At what pressure does Li2S (antifluorite) reach a density of 1.976 g/cm³, within 0.020 g/cm³? Calculations with PBE in GPAW can answer that, as follows. The set of settings is fixed at 0, 3, 6 and 12 GPa, and runs outside that set are not possible.

I started at 3 GPa, which gives 1.732 g/cm³. The value so far is too low. Since pressure raises the density, the next setting to try is 12 GPa, which gives 1.977 g/cm³.

This result is close enough to 1.976 g/cm³, and the search ends after two runs. Interpolated between the calculated points, the setting for exactly 1.976 g/cm³ is roughly 11.96 GPa.